This brief records a search for the share of Si replaced by Ge that brings the formation energy of Si2As2O (Cmc2_1) to −0.6013 eV/atom, to within 0.0200 eV/atom, using PBE+D3 as implemented in SIESTA. Results can be obtained at 0, 25, 50, 75 and 100 %. Intermediate or additional settings are not available.

The search begins at 50 %, which gives −0.5227 eV/atom. This is too high. As a single run does not show which direction to take, a second run is made at 25 %. It gives −0.5951 eV/atom. The value is sufficiently close to the target of −0.6013 eV/atom, and the search is complete after two runs.